Volume per atom of Hf2Ti3N5 (I4/mmm) as a function of strain along [100] under uniaxial stress

This section describes a search for the strain along [100] under uniaxial stress that brings the volume per atom of Hf2Ti3N5 (I4/mmm) to 10.53 Å³, within a tolerance of 0.01 Å³. All runs used PET-MAD-S 1.6 in UPET 0.3.1. Runs could be performed only at 0, +0.75, +1.5 and +2.25 %.

Starting at 0 %, we obtain 10.50 Å³.

Our value is too low. We know that stretching a crystal usually gives it more volume, so the next setting to try is +0.75 %, and it yields 10.54 Å³.

This is within the tolerance, so the search is complete.

An interpolation between the runs places the exact target of 10.53 Å³ at about +0.562 %.